The biaxial strain in the (001) plane at which CaEuMn4P4 (P2/m) attains a given strain normal to the plane

Calculations with PBE in VASP serve to find the biaxial strain in the (001) plane at which the strain normal to the plane of CaEuMn4P4 (P2/m) equals -0.45 % within 0.09 %. No settings other than -1.6, -0.8, +0.8 and +1.6 % were accessible to the calculations.

Starting at +1.6 %, the result is -0.90 %. It is known that a crystal that is stretched in a plane usually gets thinner across it. As the current value is too low, the next run uses -0.8 % and gives 0.47 %. A straight line through the last two runs reaches the target at about +0.81 %. The nearest available setting, +0.8 %, gives -0.45 %. This meets the target: at +0.8 % the value is -0.45 %, after three runs in all.